## Determination of the strain along [0001] under uniaxial stress that yields a target volume per atom in BP (wurtzite)

The aim is to identify the strain along [0001] under uniaxial stress for which BP (wurtzite) exhibits a volume per atom of 12.319 Å³ within 0.020 Å³. The calculations employ RPBE as implemented in GPAW. Runs could be performed exclusively at 0, +1, +2 and +3 %, and no intermediate settings were considered.

The first run, at 0 %, gives 11.986 Å³. The value obtained so far is too low. Since stretching a crystal usually gives it more volume, the next run used +1 %, which gave 12.094 Å³. A straight line through the last two runs reaches the target at approximately +3.1 %. The nearest available setting, +3 %, gives 12.315 Å³. The result agrees with the target of 12.319 Å³ within the tolerance, which concludes the search.